Out of 11 crystals that contain indium, I want one whose Young's modulus comes to 326.3 GPa within 10.0 GPa. The calculations use PET-MAD-S 1.6+D3(BJ) in UPET 0.3.1, and I do them for one candidate at a time.

For each candidate, the mean nearest-neighbour distance is known from earlier calculations:

```
candidate     structure  mean nearest-neighbour distance (Å)
YScInN3            Pmmm                               2.3091
Al2InAsP2          P3m1                               2.3946
Li2GaInS4         I-42m                               2.3323
Lu2ScInN4         I-4m2                               2.2881
Sc5In3N8           Cmm2                               2.2371
NbInF8             Amm2                               1.9726
GaInSe2           P-3m1                               2.5568
In2SeS           Pmn2_1                               2.5638
Al2Ga2InAs5         R3m                               2.4568
In2SeS           P6_3mc                               2.5821
AlGa6InAs4P4         P1                               2.3851
```

Earlier results for crystals that contain indium show that those with a larger mean nearest-neighbour distance mostly have a lower Young's modulus. This relation guides the choice among the candidates.

For YScInN3, the first candidate, I get 285.2 GPa. That is too low, so the next candidate should have a smaller mean nearest-neighbour distance. I chose Lu2ScInN4, whose mean nearest-neighbour distance is 2.2881 Å. It gives 332.9 GPa. This crystal meets the criterion, so I stopped after two runs.